Which of 15 crystals that contain lead has a Young's modulus of 75.14 GPa, within 7.00 GPa? I calculated the Young's modulus with PET-OMat-S in UPET, one candidate at a time. The following table shows, for every candidate, the mean nearest-neighbour distance known from earlier calculations.

```json
[
  {"candidate": "ZrCuPb", "structure": "P6_3/mmc", "mean nearest-neighbour distance (Å)": 2.8121},
  {"candidate": "Pb2SeS", "structure": "R-3m", "mean nearest-neighbour distance (Å)": 3.0369},
  {"candidate": "PbAs2O6", "structure": "P-31m", "mean nearest-neighbour distance (Å)": 1.9518},
  {"candidate": "Nb6SnPb", "structure": "Pm-3", "mean nearest-neighbour distance (Å)": 2.7225},
  {"candidate": "Sc3PbB", "structure": "Pm-3m", "mean nearest-neighbour distance (Å)": 2.5358},
  {"candidate": "Si3PbC4", "structure": "P3m1", "mean nearest-neighbour distance (Å)": 1.9229},
  {"candidate": "RuPbO3", "structure": "cubic perovskite", "mean nearest-neighbour distance (Å)": 2.1605},
  {"candidate": "Mg2Pb", "structure": "antifluorite", "mean nearest-neighbour distance (Å)": 2.9929},
  {"candidate": "Ge3Pb", "structure": "P-6m2", "mean nearest-neighbour distance (Å)": 2.5583},
  {"candidate": "Si4Ge7Pb3", "structure": "Cm", "mean nearest-neighbour distance (Å)": 2.4939},
  {"candidate": "Pb7Te2S5", "structure": "C2/m", "mean nearest-neighbour distance (Å)": 3.0141},
  {"candidate": "MgPbTeSe", "structure": "R3m", "mean nearest-neighbour distance (Å)": 2.9508},
  {"candidate": "ZnCo4Pb", "structure": "P-6m2", "mean nearest-neighbour distance (Å)": 2.4075},
  {"candidate": "Ca2Pb3Sb3", "structure": "P-4m2", "mean nearest-neighbour distance (Å)": 3.4039},
  {"candidate": "Si2PbN4", "structure": "I-42d", "mean nearest-neighbour distance (Å)": 1.8130}
]
```

For crystals that contain lead, earlier results indicate that a larger mean nearest-neighbour distance mostly goes with a smaller value of Young's modulus, and I chose the candidates with this in mind.

1. For the first candidate, PbAs2O6, the Young's modulus is 142.95 GPa.
2. The result lies above the target, so the next candidate was ZnCo4Pb, with a larger mean nearest-neighbour distance of 2.4075 Å. Its result is 80.68 GPa.

This is the crystal sought, with a value that matches 75.14 GPa within the tolerance.